### ZrHfTi2Si8 (Amm2): setting the in-plane stress by way of the biaxial strain in the (001) plane

The question here is at which biaxial strain in the (001) plane the in-plane stress of ZrHfTi2Si8 (Amm2) reaches 5.01 GPa, within 0.60 GPa, and we answer it with PET-OMat-S calculations in UPET. We're limited here, because the only settings available for a run are -2, -1, +1 and +2 %.

Our opening run at −2 % yields −6.02 GPa. What we have so far is too low. Physics helps here: more stretching needs more tensile stress. Following that, the next setting is −1 %, and it gives −2.88 GPa.

That moved the right way but not far enough, so we go further, to +1 %, and get 2.70 GPa. Drawing a straight line through the last two points puts the target near +1.8 %, so we go to +2 %, the closest available setting, and get 5.23 GPa. This lands close enough to 5.01 GPa, so we are done after four runs.

If you want the whole sequence at a glance, every run so far is in the table below, in the order it was made.

| strain (%) | in-plane stress (GPa) |
|---|---|
| −2 | −6.02 |
| −1 | −2.88 |
| 1 | 2.70 |
| 2 | 5.23 |